We're looking among 15 crystals that contain scandium for one with a band gap of 2.563 eV, to within 0.200 eV. We work through them one by one, using PBE in CP2K. From earlier calculations we already know the mean nearest-neighbour distance for every candidate. The table lists them.

```
candidate   structure  mean nearest-neighbour distance (Å)
ScPt        CsCl type                                2.858
ScPd        CsCl type                                2.869
Sc2Ru2SiGe     Pmn2_1                                2.562
ScBN2            P3m1                                1.698
ScZrN2         P4/mmm                                2.277
ScGaGeS4        I-4m2                                2.527
ScGaO3            R32                                2.015
ScNbO4         Pmn2_1                                1.974
ScAl2BiO6       I-42m                                1.987
NaScO2           R-3m                                2.226
ScGaSi2O7          C2                                1.714
Sc4AlInN6          Cm                                2.203
NaLiSc2F8        P2/m                                2.124
Sc4In2BN7        Imm2                                2.092
ScAlN2          P-4m2                                1.978
```

Looking at earlier results for crystals that contain scandium, we see that a larger mean nearest-neighbour distance usually comes with a smaller band gap. That tells us where to look. We start with Sc4AlInN6, and its band gap comes out at 0.795 eV. Too low. Next is ScNbO4, whose mean nearest-neighbour distance is smaller at 1.974 Å, and it gives 2.587 eV. That matches the target of 2.563 eV within the tolerance, so this crystal is the one we wanted.